## Search among crystals of space group P3m1 that contain iridium for a target density of states near the Fermi level

Target: a density of states near the Fermi level of 0.156 states/eV per atom, within 0.020 states/eV per atom. Candidates: 9 crystals of space group P3m1 that contain iridium. Method: r2SCAN in VASP 6.6.1, one candidate per run. For each candidate, the mean atomic mass is known in advance. The table lists it.

| candidate | mean atomic mass (u) |
|---|---|
| Al6Cu3Ir | 54.48 |
| CoCuAgIr | 105.64 |
| FeNi2Ir3Si3 | 92.68 |
| CoCuRhIr | 104.40 |
| CoNi2Ir3Si3 | 93.03 |
| Co7Ir3 | 98.92 |
| Al3Cu3Ir2 | 82.00 |
| Ni2Ir3RuSi3 | 97.71 |
| AlCoCuIr | 85.42 |

Among crystals of space group P3m1 that contain iridium, a higher mean atomic mass has mostly gone with a higher density of states near the Fermi level in earlier results. The search uses this as a guide.

1. The search starts with Ni2Ir3RuSi3, which gives 0.647 states/eV per atom.
2. Since the value is above the target, the search moves to a lower mean atomic mass. Al6Cu3Ir, at 54.48 u, yields 0.163 states/eV per atom.

The search ends with this crystal.